Among 14 crystals of space group R3m that contain phosphorus, I look for one with a density of 3.3 g/cm³, allowing 0.1 g/cm³ either way. Each candidate is calculated separately with GFN1-xTB in tblite.

For every candidate I already know the mean atomic mass, as the following table shows.

| candidate | mean atomic mass (u) |
|---|---|
| Al3In2P5 | 46.55 |
| Al5As4P | 46.56 |
| AlGa3AsP3 | 50.50 |
| Al4AsP3 | 34.47 |
| Al3In5P8 | 56.43 |
| Al3Ga2As4P | 55.11 |
| Ga5As4P | 67.93 |
| In5As4P | 90.48 |
| In7As2P5 | 79.18 |
| Al3Ga4P7 | 41.19 |
| AlB4As2P3 | 31.30 |
| Al5P4N | 27.28 |
| Ga5SbAs2P2 | 68.22 |
| Ga4SbAs2P | 72.68 |

Within crystals of space group R3m that contain phosphorus, the earlier data show that a higher mean atomic mass usually means a higher density. This guides which crystal I look at next. First I calculate Al4AsP3, which gives 2.7 g/cm³. Since the value is too low, I choose a crystal with a higher mean atomic mass, namely Al5As4P at 46.56 u. Its result is 3.6 g/cm³. The linear estimate from the last two results is a mean atomic mass of about 42.53 u. Among the remaining crystals, Al3Ga4P7 with 41.19 u is nearest, and its result is 3.1 g/cm³. A straight line through the last two results puts the target at a mean atomic mass of about 43.34 u. Of the crystals left, Al3In2P5 comes nearest, with 46.55 u, and it gives 3.3 g/cm³. This candidate is the one I wanted, found after four runs.